Finding the thickness of a film with (110) faces at which LiCl (rock salt) reaches a target electron affinity

We sought the thickness of a film with (110) faces at which the electron affinity of LiCl (rock salt) reaches 1.09 eV, within 0.01 eV, using r2SCAN calculations in VASP 6.6.1. Runs can be carried out only at 3.6, 7.2, 10.7 and 14.3 Å, with no intermediate settings.

The first run, at 3.6 Å, gives 1.32 eV. With the first run placed at one end of the range of settings and its result too high, all remaining candidates lie on a single side. Among them, 7.2 Å comes next, and it gives 1.17 eV. This moves toward the target without reaching it, and the next run, further on at 14.3 Å, yields 1.07 eV. With the target bracketed by the runs at 7.2 Å and 14.3 Å, the intermediate setting 10.7 Å was tried next and yields 1.09 eV. This agrees with the target of 1.09 eV within the tolerance, and the search therefore ends here.